### Which of the crystals that contain tellurium has the minimum direct gap we are after?

Which of 13 crystals that contain tellurium has a minimum direct gap of 0.88 eV, within 0.07 eV? To find out, we calculate the minimum direct gap with PBEsol in GPAW, one candidate at a time. Before these calculations, the structures had been relaxed with r2SCAN. To guide the search, the mean atomic mass of each candidate is listed below:

| candidate | structure | mean atomic mass (u) |
|---|---|---|
| LiGaTe2 | I-42d | 82.97 |
| ZnCd3HgTe4Se | C222 | 119.26 |
| TeSeO6 | R-3 | 37.82 |
| MgPb2TeO6 | Fm-3m | 66.23 |
| Zn2Cd2Te2SeS | Pmm2 | 90.23 |
| Cd3TeSeS | Imm2 | 95.98 |
| NaBiTe2 | Fdd2 | 121.79 |
| MgPb2Te2Se | I4mm | 128.81 |
| Pb4TeSe2S | C2/m | 143.30 |
| Ga2TeS2 | I4_1md | 66.23 |
| MgZnTe2 | P3m1 | 86.22 |
| InTlTe2 | I4/mcm | 143.60 |
| K5NaTe3 | P-62m | 66.81 |

Among crystals that contain tellurium, a higher mean atomic mass has mostly gone together with a smaller minimum direct gap in earlier results. That helps decide which candidate to try. K5NaTe3 goes first, and its minimum direct gap comes out at 1.08 eV. The value lies above the target. A crystal with a higher mean atomic mass should help, so LiGaTe2 (82.97 u) is next, giving 1.69 eV. With LiGaTe2, the value moved away from the target rather than toward it. The mean atomic mass is a guide, not the whole answer, so we carry on. Being too high, the result leads to NaBiTe2, a candidate with a higher mean atomic mass of 121.79 u. Its calculation gives 0.92 eV. That matches the target of 0.88 eV, so this crystal is the one the search was after.